The change in volume per atom of point defects in crystals that contain sulfur: a search for a wanted value

Among 11 point defects in crystals that contain sulfur, we look for one whose change in volume per atom is 0.403 %, to within 0.100 %. Each candidate is calculated separately with PBE+D3(BJ), using VASP. For reference, we list the distance to the site's neighbours of each candidate. These values come from earlier calculations.

```
candidate   crystal structure                                             defect  mean distance to neighbours (Å)
NbWTeS3                  P3m1                         Sb-doped, cell of 24 atoms                            2.481
W4Se7S                   P3m1                         Mo-doped, cell of 36 atoms                            2.481
MoSeS                  P6_3mc  12.5% I, +1.5% biaxial strain in the (0001) plane                            2.779
MoSnS4                   Pmmn                         As-doped, cell of 24 atoms                            2.574
W2Mo2Se3S5               P3m1                         Br-doped, cell of 36 atoms                            2.623
ZrHfSeS3                 P3m1                          I-doped, cell of 24 atoms                            2.944
NbVW2S8                  Pmm2                                           12.5% As                            2.680
ZrSnSeS3                 P3m1                         Cl-doped, cell of 24 atoms                            2.763
NbSbS4                  P-6m2                          W-doped, cell of 24 atoms                            2.444
GaIn3Se2S2               P3m1                         Cl-doped, cell of 32 atoms                            2.619
WMo3Se2S6                P3m1                         Bi-doped, cell of 36 atoms                            2.899
```

Earlier results for point defects in crystals that contain sulfur show that those with a larger distance to the site's neighbours mostly have a larger change in volume per atom. We use this to guide the choice of candidates.

The first candidate is Bi-doped WMo3Se2S6, and its change in volume per atom comes out as 2.117 %. The result is above the target. We therefore choose a candidate with a smaller distance to the site's neighbours, namely NbVW2S8 with 12.5% As at 2.680 Å, and obtain 0.337 %. With this, the target of 0.403 % is met, and the search among the crystals ends.